Locating the biaxial strain in the (11-20) plane at which Si3Ge7 (R3m) reached the desired volume per atom

Calculations with GFN1-xTB in tblite were made to find at which biaxial strain in the (11-20) plane the volume per atom of Si3Ge7 (R3m) would come to 23.62 Å³, with a tolerance of 0.02 Å³. Only the settings -0.5, 0, +0.5 and +1 % were open to calculation.

The value obtained in the first run, at +0.5 %, was 23.77 Å³. The current result was too high. As stretching a crystal usually gives it more volume, the setting was moved to 0 %, where the value came out at 23.62 Å³. The result was therefore close enough to the target of 23.62 Å³, and no further runs were made.